Finding the biaxial strain in the (001) plane that gives Mg3Cd2O5 (Immm) a chosen effective hole mass

At which biaxial strain in the (001) plane does the effective hole mass of Mg3Cd2O5 (Immm) come to 1.66 mₑ, within 0.01 mₑ? The following runs with LDA in CP2K 2026.2 settle this. The workflow can run calculations only at 0, +1, +2 and +3 %.

At 0 %, the first calculation gives 1.46 mₑ. The first run used the setting at one end of the available range, and its result was too low. That leaves only the settings on one side, so the workflow moves on to +2 %, which gives 1.58 mₑ.

The linear estimate from the last two runs is about +3.3 %, so the next run is at +3 %, the nearest available setting. It gives 1.66 mₑ. This meets the target within the tolerance, and the search is complete after three runs.